This search looks for the pressure at which the volume per atom of WTeO6 (P4/mmm) comes to 13.1 Å³, within 0.1 Å³. Each run uses LDA in VASP 6.6.1. Only the values 0, 5, 10 and 15 GPa can be sampled in the calculations.

We start at 0 GPa. The result is 13.5 Å³. The last value was too high. It is known that pressure lowers the volume per atom. This points to 10 GPa as the next setting. The run gave 12.9 Å³. A linear estimate from the last two runs puts the target near 6.7 GPa. The closest setting is 5 GPa. It gives 13.2 Å³. The value is within the tolerance. No further runs are needed. The search took three runs.